**TiAlIrRu (P4mm): setting the density by biaxial strain in the (110) plane**

The question is which biaxial strain in the (110) plane brings the density of TiAlIrRu (P4mm) to 10.555 g/cm³, within 0.020 g/cm³. Calculations with r2SCAN in GPAW 26.7.0 answer it. The available settings are 0, +1.2, +2.4 and +3.6 %. No others can be run.

At 0 %, the first result is 10.884 g/cm³. The value so far is too high. It is known that stretching a crystal usually lowers its density. This points to +1.2 %. The run there gave 10.720 g/cm³. Fitting a straight line to the last two points puts the target at about +2.4 %. The run at +2.4 %, the nearest option, gives 10.561 g/cm³. This run, at +2.4 %, hits the target with 10.561 g/cm³.